### A target basal-plane thermal expansion coefficient at 300 K among crystals of space group P4/nmm

The question is which of 8 crystals of space group P4/nmm has a basal-plane thermal expansion coefficient at 300 K of 18.75 ×10⁻⁶/K to within 0.80 ×10⁻⁶/K. The basal-plane thermal expansion coefficient at 300 K is obtained candidate by candidate from PET-OMAD-S calculations in UPET. Earlier calculations provide the bulk modulus for each of the candidates, which we collect in the table below.

```
candidate  bulk modulus (GPa)
LiBeSb                     43
NaMgAs                     32
RbLiS                      26
KLiTe                      20
HfGeSe                    113
HfSiO                     183
LiBeP                      59
LiBeAs                     54
```

Among crystals of space group P4/nmm, a higher bulk modulus has mostly gone together with a smaller basal-plane thermal expansion coefficient at 300 K in earlier results. This trend, which we apply only within crystals of space group P4/nmm, guides our choice. LiBeSb is calculated first, and its basal-plane thermal expansion coefficient at 300 K is 20.70 ×10⁻⁶/K. The value is too high. A higher bulk modulus should help, so we take LiBeAs, whose bulk modulus is 54 GPa, and obtain 18.82 ×10⁻⁶/K. We have therefore found the crystal in question and can stop here.